Which of 11 crystals that contain gallium has a minimum direct gap of 0.7 eV, within 0.1 eV? To find out, we calculate the minimum direct gap of one candidate after another with PBE+D4 in VASP 6.6.1. Structural relaxation had been done separately, with PBE, prior to the calculations reported here. Each candidate's mean atomic mass, which is known beforehand, is given below.

```
candidate          mean atomic mass (u)
GaInTeS (Pm)                      86.05
GaP (zinc blende)                 50.35
Ga2InP3 (P3m1)                    57.86
GaAlP2 (P3m1)                     39.66
Zn6Al3GaO12 (Cm)                  33.41
AlGaIn2O6 (R3)                    42.23
AlGaIn2N4 (Cm)                    47.80
AlGaIn2O6 (P-6m2)                 42.23
Al2GaN3 (P6_3mc)                  27.62
GaN (wurtzite)                    41.87
GaInO3 (Cm)                       46.51
```

Among crystals that contain gallium, a higher mean atomic mass has mostly gone together with a smaller minimum direct gap in earlier results. The search uses this as a guide.

For GaP, the first crystal calculated, the result is 1.6 eV. Since the value is too high, the next candidate is Ga2InP3, with a higher mean atomic mass of 57.86 u. Its result is 0.8 eV. This crystal therefore meets the requirement, which completes the search.